Here 13 crystals of space group I4mm that contain oxygen are screened for an effective electron mass of 0.24 mₑ, with a tolerance of 0.01 mₑ, by calculating one candidate after the other with PBEsol in GPAW 26.7.0. Earlier calculations already give the band gap for every candidate, as listed here:

\begin{tabular}{lr}
\hline
candidate & band gap (eV) \\
\hline
Ca4SbPO & 1.10 \\
Ca4SbAsO & 1.06 \\
BaZr2PbO6 & 3.27 \\
ZrSnPb2O6 & 2.26 \\
HfSnPb2O6 & 2.31 \\
BaSn2PbO6 & 0.99 \\
LaLuMgO4 & 2.85 \\
Ca4BiSbO & 0.83 \\
TiSnPb2O6 & 2.40 \\
HfWO5 & 1.46 \\
ZrHfPb2O6 & 2.11 \\
ZrTiGe2O6 & 1.46 \\
ZrWO5 & 1.34 \\
\hline
\end{tabular}

For crystals of space group I4mm that contain oxygen, earlier results show that the effective electron mass is mostly larger where the band gap is larger, so the search follows that trend.

The first candidate is LaLuMgO4, and its effective electron mass comes out at 0.54 mₑ. The result is too high, so a crystal whose band gap is smaller comes next. That is Ca4BiSbO (0.83 eV), which gives 0.21 mₑ. From a straight line through the last two points, the target should lie at a band gap of around 1.01 eV. BaSn2PbO6, at 0.99 eV, is the closest of those left and gives 0.22 mₑ. A linear estimate from the last two results points to a band gap of roughly 1.31 eV. The nearest remaining crystal is ZrWO5 (1.34 eV), and its result is 0.42 mₑ. Following a linear estimate based on the last two results, a band gap near 1.02 eV should hit the target. Among the candidates left, Ca4SbAsO (1.06 eV) is nearest and gives 0.24 mₑ. Since this meets the target value 0.24 mₑ, the search is finished.